The task: find, among 14 films with (100) faces, a crystal whose ionisation energy comes within 0.1 eV of 8.4 eV. CP2K computes one candidate after the other with PBE. The atomic positions and cell shapes are relaxed beforehand with LDA.

Earlier calculations already give the band gap of each candidate, listed below.

```
candidate	crystal structure	film	band gap (eV)
Li3AlGa2O6(100)	C2/m	12.9 Å	2.23
HfTiO4(100)	I-4m2	7.7 Å	3.08
HfO2(100)	P4_2/nmc	19.5 Å	3.88
Sc2SeS2(100)	I-4m2	3.8 Å	1.47
Si2GeSn(100)	Pmma	4.0 Å, H-capped	1.24
ScInN2(100)	C2/m	13.6 Å	1.63
SrTiO3(100)	I4/mcm	5.4 Å	3.28
RbGaF4(100)	I-4m2	11.1 Å	5.12
Cs2TiIBrCl4(100)	I4mm	14.8 Å	1.30
ZrO2(100)	Pca2_1	5.2 Å	3.85
ScIn3Te4(100)	I-42m	4.1 Å	0.68
Zr2TeSO2(100)	P2_1	5.8 Å	0.99
LaLuO3(100)	Pnma	8.8 Å	2.99
Si3Ge2C(100)	I-4m2	3.6 Å	0.20
```

The search draws on a trend in earlier results for films with (100) faces. Those with a larger band gap mostly show a higher ionisation energy.

1. We begin with SrTiO3(100), which gives 5.5 eV.
2. That is too low, so we pick a crystal with a larger band gap: RbGaF4(100), with 5.12 eV. It gives 8.4 eV.

This is the crystal the search is after, found after two runs.